Finding the biaxial strain in the (010) plane that gives Hf3Se2S4 (Cm) the wanted in-plane stress

This search looks for the biaxial strain in the (010) plane at which the in-plane stress of Hf3Se2S4 (Cm) equals 0.457 GPa, with a tolerance of 0.090 GPa. The calculations are done with PBE+D3(BJ) in VASP 6.6.1. No setting other than -1, -0.5, +0.5 and +1 % is available for a run.

Starting at -0.5 %, the calculation returns -0.483 GPa. It is established that more stretching needs more tensile stress. With the value so far too low, the search continues at +1 %. The result is 0.898 GPa.

A linear estimate from the last two results puts the target near +0.52 %. The closest setting available, +0.5 %, gives 0.460 GPa. The target was 0.457 GPa. This result is within the tolerance, so no further run is needed.

The runs described above are listed below in the order in which they were made.

| strain (%) | in-plane stress (GPa) |
|---|---|
| -0.5 | -0.483 |
| 1 | 0.898 |
| 0.5 | 0.460 |